Which of the 13 crystals with the rock-salt structure has a density of states near the Fermi level of 1.213 states/eV per atom, give or take 0.040 states/eV per atom? I checked one candidate at a time with LDA (VWN) calculations in FLEUR. Before these calculations, I relaxed the structures with r2SCAN. Below is the mean atomic mass of each candidate, which was known beforehand.

<table>
<tr><th>candidate</th><th>mean atomic mass (u)</th></tr>
<tr><td>VC</td><td>31</td></tr>
<tr><td>LiO</td><td>11</td></tr>
<tr><td>GaSb</td><td>96</td></tr>
<tr><td>GaAs</td><td>72</td></tr>
<tr><td>VCl</td><td>43</td></tr>
<tr><td>ZnSe</td><td>72</td></tr>
<tr><td>VN</td><td>32</td></tr>
<tr><td>ZnTe</td><td>96</td></tr>
<tr><td>LaP</td><td>85</td></tr>
<tr><td>BeTe</td><td>68</td></tr>
<tr><td>SiSn</td><td>73</td></tr>
<tr><td>LaSb</td><td>130</td></tr>
<tr><td>ZnS</td><td>49</td></tr>
</table>

For crystals with the rock-salt structure, previous results suggest that the mean atomic mass and the density of states near the Fermi level mostly move in opposite directions. Candidates with a higher mean atomic mass should therefore have a lower density of states near the Fermi level, and I chose on that basis. The first candidate was LaSb, and its density of states near the Fermi level came out as 0.138 states/eV per atom. Too low, so I picked ZnS, whose mean atomic mass of 49 u is lower. Its result was 0.275 states/eV per atom. That is too low, so the next candidate needed a lower mean atomic mass: LiO, with 11 u. It gave 1.211 states/eV per atom. This one fits, and the search ended after three runs.